The aim here is to find at which pressure the volume per atom of Mg (hcp) comes to 20.7 Å³, within 0.2 Å³. I answer this with r2SCAN calculations in VASP. Calculations can be carried out only at the following settings: 0, 2, 4 and 8 GPa.

My first run used 0 GPa and gave a value of 22.4 Å³.

The value obtained so far was too high. Since pressure lowers the volume per atom, I chose 4 GPa as the next setting, which gave 20.6 Å³. The result agrees with the target within the tolerance, and the search was complete after two runs.